Among 10 films that contain nickel, the task is to find one with a maximum atomic spin moment of 0.9 μB, within 0.1 μB. Candidates were run with PBEsol in Quantum ESPRESSO 7.5, one by one. The density of states near the Fermi level of each candidate is known from earlier calculations and listed below.

```
candidate,crystal structure,film,DOS within 0.2 eV of the Fermi level (states/eV per atom)
MnNi(110),CsCl type,4.1 Å,0.65
Co2NiCu(100),I4/mmm,5.1 Å,1.50
CoNiRu2(110),Pmmm,4.2 Å,1.30
CoNi(110),P4/mmm,8.6 Å,1.29
NiPd(10-10),P-3m1,9.2 Å,1.62
VNiP(110),half-Heusler,9.5 Å,1.20
Fe2Ni2Ru(110),–,"8 Å, Ru at the surface",1.09
Ni3S2O(001),–,"14 Å, O at the surface",0.69
AlFeCoNi(110),–,"8 Å, Fe at the surface",0.63
CoNi2CuRu(001),–,"12 Å, Ru at the surface",1.25
```

Among films that contain nickel, a higher density of states near the Fermi level has mostly gone with a smaller maximum atomic spin moment in earlier results, and the search uses this.

First in line is Fe2Ni2Ru(110). Its maximum atomic spin moment is 2.7 μB. The result lies above the target. We therefore moved to a higher density of states near the Fermi level and tried NiPd(10-10) (1.62 states/eV per atom), which gives 0.9 μB. This crystal is the one we were looking for, so the search stops here.